**Finding the biaxial strain in the (11-20) plane that gives NaNbS2 (P6_3/mmc) a chosen strain normal to the plane**

At which biaxial strain in the (11-20) plane does the strain normal to the plane of NaNbS2 (P6_3/mmc) reach -1.03 %, within 0.30 %? Calculations with CHGNet 0.3.0 in the chgnet package answer this. Only -3, -1.5, +1.5 and +3 % are possible as settings for the runs.

At -3 %, the first value is 3.19 %. So far the result is too high. It is known that a crystal that is stretched in a plane usually gets thinner across it. This points to -1.5 % as the next setting, which gives 1.53 %.

A linear estimate from the last two runs points to about +0.8 %. The closest setting on offer is +1.5 %. It gives -0.93 %. That lies within the tolerance around the target of -1.03 %. The search stops here.